Young's modulus across crystals of space group Pm: search for a target value

The task was to identify, among 9 crystals of space group Pm, a crystal with a Young's modulus of 194.10 GPa ± 5.00 GPa. I calculated candidates one by one using PET-OMAD-S in UPET. For each candidate, the mean nearest-neighbour distance from earlier calculations is as follows.

| candidate | mean nearest-neighbour distance (Å) |
|---|---|
| BeCd2HgS4 | 2.314 |
| TiNb2CN2 | 2.084 |
| Zn4Cd4TeSe3S4 | 2.434 |
| Pd4Si3Ge | 2.446 |
| TiPd3Si3Ge | 2.482 |
| Cd3Pd3Bi2 | 2.803 |
| GaIn3SbN3 | 2.157 |
| Si7C | 2.132 |
| Zr2PdPtSi4 | 2.565 |

For crystals of space group Pm, earlier results show that a larger mean nearest-neighbour distance mostly goes with a lower Young's modulus, and I choose the next candidate on that basis. I started with GaIn3SbN3 and obtained 71.98 GPa. The result is below the target. Next came TiNb2CN2, with a smaller mean nearest-neighbour distance of 2.084 Å, which gave 330.80 GPa. Linear estimate: mean nearest-neighbour distance of about 2.123 Å. Nearest remaining candidate: Si7C, 2.132 Å. Result: 148.90 GPa. I stopped after three runs without finding the crystal. Given the search rule and my results, its mean nearest-neighbour distance should lie between 2.084 Å and 2.132 Å, and every untried candidate falls outside that range. The best I reached was 148.90 GPa for Si7C.